### Screening crystals of space group R3 for a target band gap

Problem: which of 13 crystals of space group R3 has a band gap of 4.850 eV, to within 0.100 eV? We calculate the band gap with AM05 in SIESTA, one candidate at a time. Keep in mind that the geometries come from an r2SCAN relaxation carried out beforehand. Below is the mean atomic mass of each candidate, known before the search starts.

```
candidate  mean atomic mass (u)
Al3GaO6                    24.7
AlGa5N6                    38.3
Ga5BN6                     37.0
Ga5InN6                    45.6
Si3Sn3N8                   39.5
ScGa5N6                    39.8
AlGa2InO6                  37.7
Sc2GaInO6                  37.0
Zr3Si3N8                   33.6
Ti2MnNiO6                  30.5
Si3Ge3N8                   29.6
WMo                       139.9
Hf3Si3N8                   52.3
```

What we know from crystals of space group R3 is that a higher mean atomic mass tends to come with a smaller band gap. The choice of candidates follows from this. The first calculation, for AlGa5N6, gives 2.357 eV. As the value falls short of the target, the next candidate is chosen with a lower mean atomic mass. This is Al3GaO6 (24.7 u), which yields 4.850 eV. We have found the crystal we were looking for, after two runs.